## Searching crystals of space group R-3 for a target minimum direct gap

We search 11 crystals of space group R-3 for a minimum direct gap of 2.201 eV, within 0.100 eV, calculating one candidate at a time with PBEsol in FLEUR MaX-R8.1. We don't relax the structures in these runs. That step uses PBE, a different method, and happens first.

The mean atomic mass is known for each crystal, and we list it below:

| candidate | mean atomic mass (u) |
|---|---|
| Li8ZrO6 | 16 |
| GaInO3 | 47 |
| Al2S3 | 30 |
| Li6TeO6 | 20 |
| ZnSiO3 | 28 |
| ZnGeO3 | 37 |
| WTeO6 | 51 |
| C | 12 |
| La3ScO6 | 56 |
| In2S3 | 65 |
| ZnSnO3 | 46 |

Here the mean atomic mass helps us. For crystals of space group R-3, earlier results show that a higher mean atomic mass mostly means a smaller minimum direct gap, so we pick candidates accordingly. The first candidate is Al2S3, which gives 2.349 eV. That is too high, so we pick a crystal with a higher mean atomic mass: ZnGeO3, at 37 u, which gives 2.212 eV. This crystal fits 2.201 eV, and the search ends here after two runs.